Which of 11 crystals of three elements reaches a longitudinal speed of sound of 4.954 km/s within 0.070 km/s? We answer this by calculating each candidate in turn with r2SCAN+D3(BJ) in GPAW.

From earlier calculations, the volume per atom of each candidate is known:

\begin{tabular}{lr}
\hline
candidate & volume per atom (Å³) \\
\hline
KNaH2 (P4/mmm) & 17.981 \\
Zn4TeS3 (P3m1) & 21.191 \\
CsPbI3 (cubic perovskite) & 49.696 \\
LiPSe2 (Cc) & 20.955 \\
GaAlP2 (P-4m2) & 20.325 \\
NaSnP (P6\_3mc) & 24.892 \\
LiZnAs (half-Heusler) & 16.779 \\
LiMg2Ag (Heusler) & 17.820 \\
ZnCdTe2 (P3m1) & 30.987 \\
GaIn3Sb4 (Amm2) & 32.818 \\
AlIn3Sb4 (Pmm2) & 32.960 \\
\hline
\end{tabular}

The search draws on earlier results for crystals of three elements, in which the longitudinal speed of sound is mostly lower where the volume per atom is larger.

The first candidate is LiPSe2, and its longitudinal speed of sound comes out as 3.596 km/s.

Since the value lies below the target, we choose a smaller volume per atom and calculate LiZnAs (16.779 Å³), which gives 5.147 km/s.

From a linear estimate, the target lies at a volume per atom of about 17.299 Å³. Among the candidates left, LiMg2Ag is closest with 17.820 Å³, giving 4.938 km/s.

This crystal meets 4.954 km/s, and the search concludes.